The task is to find the pressure that brings the volume per atom of AgBiO2 (P4mm) to 14.65 Å³ within 0.07 Å³. To this end, calculations were performed with r2SCAN in VASP 6.6.1. The available settings are limited to 0, 1.5, 3, 4.5 and 6 GPa, and calculations at intermediate values are not possible.

The initial run was made at 0 GPa and produced 15.43 Å³.

Because pressure lowers the volume per atom, a value that is too high indicates which side of the range to pursue. The run at 3 GPa was chosen on that basis and yields 14.65 Å³. The result is within the tolerance, so no further runs are required.